The workflow calculates the maximum zone-centre phonon frequency without LO shift of 12 crystals of space group P3m1, one at a time. It stops when a result lies within 20.0 cm⁻¹ of 681.2 cm⁻¹. The calculations use PBEsol in VASP 6.6.1.

Earlier calculations provide the starting data. The table lists the bulk modulus for each candidate.

| candidate | bulk modulus (GPa) |
|---|---|
| Zr2HfPb3O9 | 135.5 |
| MgSnPbTe3 | 47.0 |
| TaVC | 249.9 |
| HfNbMo2N4 | 334.3 |
| Hg4Se3S | 52.7 |
| Be5CdSe6 | 71.7 |
| Al2GaSb2As | 56.3 |
| Mg3CdSeS3 | 56.3 |
| MgZn2Cd3S6 | 65.0 |
| Al2BAs2P | 88.5 |
| Al3NiIrRu | 211.9 |
| GaCuAg | 113.1 |

Among crystals of space group P3m1, a higher bulk modulus mostly goes with a higher maximum zone-centre phonon frequency without LO shift. The search uses this to choose the next candidate.

The search starts with MgSnPbTe3. The result is 195.9 cm⁻¹.

The target is higher than this result. The next choice is TaVC, whose bulk modulus is higher, at 249.9 GPa. It gives 668.7 cm⁻¹.

This crystal is the one that was looked for. The search ends here.